### A search among crystals of space group P3m1 for a given volume per atom

We calculate the volume per atom of 12 crystals of space group P3m1 one after the other with r2SCAN in GPAW, until a value lies within 0.7 Å³ of 12.5 Å³.

The mean atomic mass of each candidate is known in advance:

```
candidate   mean atomic mass (u)
Si3Ge3SnC                   54.1
NbWSi2C4                    47.6
Cd5HgTe3S3                 103.5
Zn4TeSe2S                   72.4
ZrSi2C3                     30.6
InCuTe2                    108.4
InAg                       111.3
Mg4Te2SeS                   57.9
Si2GeSnO8                   31.3
LuCuS2                      75.7
Al5BSb6                     73.0
Ga5GeSn2                    82.3
```

The search draws on a trend seen earlier for crystals of space group P3m1: a higher mean atomic mass mostly comes with a larger volume per atom.

Candidate 1, Ga5GeSn2, yields 24.1 Å³. To bring the value down, ZrSi2C3 is chosen for its lower mean atomic mass of 30.6 u. It yields 12.3 Å³. This crystal fits the requirement within the tolerance, which completes the search after two runs.